# Finding the biaxial strain in the (0001) plane that gives CdSnO3 (R32) a chosen band gap

Goal: find the biaxial strain in the (0001) plane at which the band gap of CdSnO3 (R32) equals 1.03 eV to within 0.02 eV. Method: r2SCAN calculations in the unnamed code. The available settings are -3, -1.5, 0, +1.5 and +3 %. Values between them cannot be run.

We start at -1.5 %. The result is 1.24 eV. Too high. A single run does not say which way to change the setting, so the next run is at -3 %. It gives 1.26 eV. That step was in the wrong direction. A run at 0 %, on the other side, gives 1.18 eV. Continuing in the same direction, we run at +1.5 %. The result is 1.10 eV. A straight line through the last two runs reaches the target at about +2.8 %. The nearest available setting is +3 %, and it gives 0.98 eV. The search ends without a match. The target of 1.03 eV lies between the results for the neighbouring settings +1.5 % and +3 %, but neither result is within the tolerance. The closer of the two is +3 %, with 0.98 eV. A straight line between the two results reaches the target at about +2.4 %.